This search goes through 10 sodium-doped crystals, one at a time, until one shows a change in volume per atom of 2.1 % within 0.1 %. Method: PET-OMat-S+D3(BJ) in UPET 0.3.1. Known distance to the site's neighbours of the candidates, taken from earlier calculations:

```
candidate  crystal structure                      defect  mean distance to neighbours (Å)
InCdAgSe3                 Cm  Na-doped, cell of 36 atoms                           2.7393
MgTe                wurtzite  Na-doped, cell of 36 atoms                           2.9287
KMgF3       cubic perovskite  Na-doped, cell of 35 atoms                           2.7976
LiHF2                   R-3m  Na-doped, cell of 64 atoms                           2.2180
SiC                   P6_3mc  Na-doped, cell of 32 atoms                           2.2082
Ca2Nb2O7               Fd-3m  Na-doped, cell of 44 atoms                           2.3912
LiTaO3                   R3c  Na-doped, cell of 40 atoms                           2.3168
MoSe2               P6_3/mmc  Na-doped, cell of 24 atoms                           2.6814
AlN                 wurtzite  Na-doped, cell of 48 atoms                           2.1734
Li7TaO6                   R3  Na-doped, cell of 28 atoms                           2.1813
```

In sodium-doped crystals, distance to the site's neighbours is a useful guide, since earlier results mostly pair a larger distance to the site's neighbours with a smaller change in volume per atom. The search begins with Na-doped MoSe2, whose change in volume per atom is 1.6 %. Since the value is too low, Na-doped Ca2Nb2O7 is tried next for its smaller distance to the site's neighbours of 2.3912 Å. It gives 0.4 %. The result for Na-doped Ca2Nb2O7 moved away from the target, against the rule of thumb, so the distance to the site's neighbours is not all that counts. The search goes on. Since the value is too low, Na-doped AlN is tried next for its smaller distance to the site's neighbours of 2.1734 Å. It gives 2.0 %. Found after three runs: this crystal is within the tolerance of the target value.